The question is which of 11 crystals that contain silicon has a band gap of 1.7 eV, to within 0.2 eV. Candidates are calculated one after the other with r2SCAN in GPAW. The mean nearest-neighbour distance of every candidate is known from earlier calculations. The following table collects these values.

| candidate | structure | mean nearest-neighbour distance (Å) |
|---|---|---|
| SiSnC2 | P-4m2 | 1.986 |
| Ta3Si5 | P4/mmm | 2.724 |
| NbMoSi2Ge2 | Pm | 2.559 |
| Ru2SiGe | Heusler | 2.568 |
| ZnSiP2 | I-42d | 2.284 |
| Si3Ge3SnC | R3m | 2.193 |
| HfSiGeO6 | P2 | 1.697 |
| Na2ZnSiO4 | Pc | 1.842 |
| SiGe2 | I4/mmm | 2.688 |
| SiC | P-6m2 | 1.769 |
| Ba3Si6N2O12 | P-3 | 1.781 |

For crystals that contain silicon, the band gap has mostly decreased as the mean nearest-neighbour distance increased in earlier results. The choice of the next candidate follows this pattern.

The search starts with SiGe2, which gives 0.0 eV.

This result is too low. A crystal with a smaller mean nearest-neighbour distance is taken next. This is ZnSiP2, with a mean nearest-neighbour distance of 2.284 Å, and it gives 1.6 eV.

With this result the sought crystal is found. The search is complete.